At which share of N replaced by C does the mean nearest-neighbour distance of Ta5NbN3 (Cm) reach 2.179 Å, within 0.002 Å? This section answers the question with r2SCAN calculations in the unnamed code. You may choose only among 0, 33.3, 66.7 and 100 %, since no other settings can be run.

The search begins with a run at 0 %, which gives 2.147 Å. The first run used a setting at one end of the range, and its value came out too low. Only settings on one side remain, so the next run uses 66.7 %. It gives 2.167 Å.

We are closer now, but not yet there. Going further in the same direction, to 100 %, yields 2.178 Å. This is within the tolerance, so the search ends after three runs.